Search over pressure for a chosen lattice parameter c of La3Mn3Al2C2 (P-4m2)

Which pressure brings the lattice parameter c of La3Mn3Al2C2 (P-4m2) to 8.997 Å, give or take 0.030 Å? The answer comes from PBEsol calculations in Quantum ESPRESSO 7.5. Results are available for 0, 4, 8 and 12 GPa, and nowhere in between.

At 0 GPa, the starting run gives 9.437 Å.

So far the result is too high, and pressure usually shortens the lattice parameters. This points to 4 GPa as the next setting. It gives 9.164 Å.

A straight line through the last two runs reaches the target at about 6.4 GPa. The nearest available setting is 8 GPa, which gives 8.989 Å.

With the target of 8.997 Å met within the tolerance, the search ends.